The task is to find, among 12 crystals that contain tungsten, one with a density of states near the Fermi level of 0.53 states/eV per atom, within 0.03 states/eV per atom. Candidates are calculated one by one with PBE in GPAW 26.7.0. Candidates and their known mean atomic mass:

```
candidate         mean atomic mass (u)
ZrHfWC (P-6m2)                     116
TiCu2W (Pmm2)                       90
Ta2WSi4Ge2 (C2)                     89
W2SiGe3 (Amm2)                     102
VWO4 (I-4m2)                        50
WMoSi2Ge2 (C2/m)                    80
TaNiWMo (F-43m)                    130
WP (I4_1md)                        107
AlWMo (Imm2)                       102
WP (Pnma)                          107
VWN2 (Pmm2)                         66
NbW2C3 (Immm)                       83
```

Among crystals that contain tungsten, earlier results link the two properties. When the mean atomic mass is higher, the density of states near the Fermi level is mostly higher. The choice follows this.

1. The first candidate is W2SiGe3. Its density of states near the Fermi level comes out at 0.24 states/eV per atom.
2. The result is below the target. So the next pick is TaNiWMo, with a higher mean atomic mass of 130 u. It gives 1.13 states/eV per atom.
3. Since the result is too high, the next candidate has a lower mean atomic mass. This is WP (I4_1md), with 107 u. Its result: 0.55 states/eV per atom.

This is the crystal that was sought.